The task is to pick out, from 11 crystals of space group R-3m, a crystal whose volume per atom is 15.7 Å³ within 0.5 Å³. Each candidate is calculated in turn with PBEsol, using VASP. The mean atomic mass of each candidate is already known and is listed below.

```
candidate,mean atomic mass (u)
NbV4N5,36.67
Zr2V3Ni,65.66
Gd2SeS,106.38
K4TaInCl12,48.75
AlSbN2,44.19
YSc4N5,33.88
Sr3Tc2O8,44.99
LaRh3,111.91
Cu7AgO4,51.39
Ti3NbN4,36.57
MgTiN2,25.05
```

What helps here is that, for crystals of space group R-3m, earlier results show a higher mean atomic mass mostly going with a larger volume per atom. I picked candidates on that basis.

Starting with Gd2SeS, the result was 22.4 Å³. The result lies above the target. The next candidate was Zr2V3Ni, with a lower mean atomic mass of 65.66 u, and it gave 15.4 Å³. That matches the target of 15.7 Å³ within the tolerance, so this is the crystal I was looking for. It took two runs to find it.